**Pressure and the minimum direct gap of KLaS2 (R-3m)**

In this example, runs with HSE06@PBE in GPAW are made at different settings of pressure until the minimum direct gap of KLaS2 (R-3m) lies within 0.010 eV of 3.613 eV. The structures used here come from an earlier relaxation with PBEsol. The admissible settings are 0, 1.5, 3 and 4.5 GPa, and no values between them are computed.

A first calculation at 0 GPa gives 3.841 eV. An extreme setting was used first, and the value it produced is above the target. Because no setting lies further out, the search proceeds inward to 3 GPa, which gives 3.687 eV. A straight line through the last two points puts the target near 4.4 GPa. We run at 4.5 GPa, the nearest available setting, and obtain 3.617 eV. The result lies within the tolerance of the target value, and the search stops after three runs.